### Crystals that contain silicon: looking for a chosen mean nearest-neighbour distance

Among 12 crystals that contain silicon, we want one whose mean nearest-neighbour distance comes to 1.7731 Å, within 0.0300 Å. Calculations run one candidate at a time with PBE in VASP 6.6.1. Below is the mean atomic mass for all candidates, known before the search starts.

```
candidate,mean atomic mass (u)
SiGeSn3 (R3m),91.37
WSiGe (Cmmm),94.85
NbWSi4 (Amm2),64.85
Si3Ge (Cmcm),39.22
Ti2V2Si3Ge (Pmmm),44.31
Ti2V2SiGe (P4mm),49.72
CaMgSi (half-Heusler),30.82
InSi (zinc blende),71.45
LuTiSi (P4/nmm),83.64
NaSiNO (R3m),20.27
CoPdSi4 (R-3m),46.28
TiSi4SnC4 (P3m1),32.70
```

In earlier results for crystals that contain silicon, the ones whose mean atomic mass is higher mostly have a mean nearest-neighbour distance that is larger, so the mean atomic mass is a useful guide here.

Our first calculation is for InSi and gives 2.6427 Å. The value lies above the target, and NaSiNO, whose mean atomic mass of 20.27 u is lower, is tried next. The result is 1.7916 Å. This crystal meets the requirement, which finishes the search after two runs.